The following question is considered: at which biaxial strain in the (001) plane is a strain normal to the plane of 2.19 % obtained for ZnCdO2 (P-4m2), within 0.40 %? It is answered by calculations with LDA in SIESTA. The settings open to calculation are restricted to -2.4, -1.2, +1.2 and +2.4 %.

A value of 3.82 % results from the first run, at -2.4 %. Because the current result is too high and a crystal that is stretched in a plane usually gets thinner across it, the search proceeds to +1.2 %. The value found there is -2.02 %.

A straight line drawn through the last two points meets the target at about -1.4 %. The next run is carried out at the nearest available setting, -1.2 %, with the result 1.97 %. The deviation from the target of 2.19 % is within the tolerance, so the search stops here, after three runs in all.